Screening crystals of space group I4mm by elastic constant C33

Question: which of 14 crystals of space group I4mm has an elastic constant C33 of 186.44 GPa, within 10.00 GPa? We calculate the elastic constant C33 one candidate at a time, using PET-OMat-S in UPET 0.3.1. For each candidate, the volume per atom is known from earlier calculations. The table lists these values.

| candidate | volume per atom (Å³) |
|---|---|
| BaZn3Ga | 22.76 |
| BaNi2AsP | 19.47 |
| W3MoSi4Ge4 | 14.51 |
| Fe2NiRu2 | 12.50 |
| AlNiCu | 12.06 |
| Ta2NbSiC2 | 14.17 |
| GaFeMo | 13.41 |
| Ti3CrMoN5 | 9.54 |
| NdIrGe3 | 20.05 |
| NaLaVO4 | 13.09 |
| CoNiRu | 11.78 |
| Ni6SbSe2 | 14.17 |
| InSnBi | 29.51 |
| Fe2NiPt2 | 13.28 |

Earlier results for crystals of space group I4mm show a trend. Those with a larger volume per atom mostly have a lower elastic constant C33. We use this to guide the choice.

We start with Fe2NiRu2. The result is 149.09 GPa. The result is below the target. The next candidate should have a smaller volume per atom. We take CoNiRu, whose volume per atom is 11.78 Å³, and get 249.66 GPa. This is too high. So we pick a crystal with a larger volume per atom: AlNiCu, at 12.06 Å³. It gives 182.56 GPa. The result is close enough to the target. So this crystal is the one we wanted.